This search looked for a crystal among 12 films with (11-20) faces whose ionisation energy was 6.612 eV to within 0.100 eV. Each candidate was calculated separately with HSE06@PBE in GPAW 26.7.0. The geometries had been relaxed with a different method, LDA, prior to these calculations. For each candidate, band gap was available from earlier calculations and is shown here.

```
candidate,crystal structure,film,band gap (eV)
GaInN2(11-20),P3m1,8.3 Å,1.8
NaCNO(11-20),R3m,6.9 Å,5.9
LiBSe2(11-20),P3m1,7.0 Å,2.3
Mg2SeS(11-20),R3m,6.1 Å,3.8
GaP(11-20),wurtzite,7.6 Å,2.4
Na2BrCl(11-20),R-3m,11.9 Å,5.3
Y2Ga5In3N10(11-20),–,"8 Å, Y at the surface",2.3
SiGe3(11-20),R3m,"11.8 Å, H-capped",1.5
MgSnSeS(11-20),R3m,7.8 Å,1.9
AlGaO3(11-20),R3c,4.9 Å,3.8
Zn2SeS(11-20),P3m1,9.6 Å,3.4
MgZnO2(11-20),R-3m,7.4 Å,2.7
```

The choice was guided by earlier results for films with (11-20) faces: in most of them, a larger band gap came with a higher ionisation energy.

The first calculation, for LiBSe2(11-20), gave 5.298 eV.

The result was below the target, so the next candidate had a larger band gap. This was AlGaO3(11-20) (3.8 eV), which gave 8.101 eV.

A straight line through the last two results gave about 3.0 eV for the band gap at the target. The candidate left closest to this was MgZnO2(11-20), at 2.7 eV, and it gave 6.029 eV.

The last two results, joined by a straight line, suggested a band gap of about 3.0 eV. The next run was therefore for Zn2SeS(11-20), at 3.4 eV, and gave 6.518 eV.

This crystal was within the tolerance of the target, and the search ended after four runs.